### Tuning the density of Si4GeC5 (Cm) through the strain along [010] under uniaxial stress

The aim of this part of the work was to locate the strain along [010] under uniaxial stress for which the density of Si4GeC5 (Cm) equals 3.80 g/cm³ within a tolerance of 0.01 g/cm³. The calculations were carried out with PBE in Quantum ESPRESSO. Since runs are possible only at -1.5, 0, +1.5 and +3 %, the answer is restricted to these values.

An initial calculation at +3 % yields 3.68 g/cm³. It is known that stretching a crystal usually lowers its density. As the current result was too low, this pointed to 0 % as the next setting, and the run there gave 3.76 g/cm³.

From a linear estimate through the previous two runs, the target should lie at about −1.5 %. The closest setting that can be used is −1.5 %, and it gives 3.80 g/cm³. The result is thus within the tolerance, and the search concluded after three runs in total.